## Search among films that contain silicon for a chosen minimum direct gap

The target is a minimum direct gap of 0.62 eV, with a tolerance of 0.10 eV. The candidates are 9 films that contain silicon. The minimum direct gap comes from PBE calculations in GPAW, one crystal at a time.

Earlier calculations give the mean nearest-neighbour distance of each candidate. They are listed below.

| candidate | crystal structure | film | mean nearest-neighbour distance (Å) |
|---|---|---|---|
| ZrSiC2(10-10) | P6_3mc | 5.9 Å | 1.9516 |
| PtSiS(001) | P2_13 | 11.7 Å | 2.2675 |
| ZnSiN2(010) | Pna2_1 | 15.8 Å | 1.8084 |
| SiGeC(11-20) | P3m1 | 10.0 Å | 1.9417 |
| Si3SnC4(11-20) | P3m1 | 6.4 Å | 1.8579 |
| Si3Se2O4(100) | – | 8 Å, Se at the surface | 1.7693 |
| Si5SnC6(10-10) | P31m | 14.3 Å | 1.8823 |
| BeSiN2(110) | I-42d | 5.8 Å | 1.6805 |
| ZnSiAsP(11-20) | R3m | 3.9 Å | 2.2560 |

For films that contain silicon, the minimum direct gap mostly falls as the mean nearest-neighbour distance rises. Earlier results show this. The choice of the next candidate follows it.

Starting with BeSiN2(110) gives 3.08 eV. Too high. ZrSiC2(10-10) is chosen next for its larger mean nearest-neighbour distance of 1.9516 Å. The result is 0.88 eV. Above the target. The search turns to ZnSiAsP(11-20), whose mean nearest-neighbour distance is 2.2560 Å, a larger value. Its result is 0.62 eV. The search ends with this crystal, after three runs. Its result is within the tolerance.